## Pb2AsI (Amm2): matching a target volume per atom by varying the pressure

The question was at which pressure the volume per atom of Pb2AsI (Amm2) reached 31.851 Å³, within 0.100 Å³. We answered it with rev-vdW-DF2 calculations in VASP 6.6.1. The available settings were 0, 1, 2 and 3 GPa. No others could be used.

The first run was at 0 GPa. It gave 32.976 Å³. Pressure lowers the volume per atom. The value so far was too high, so this fixed the side to search. We ran 2 GPa and obtained 30.880 Å³. We drew a straight line through the last two results. It hit the target near 1.1 GPa. We ran the closest setting, 1 GPa, and got 31.804 Å³. This was within the tolerance. The search stopped.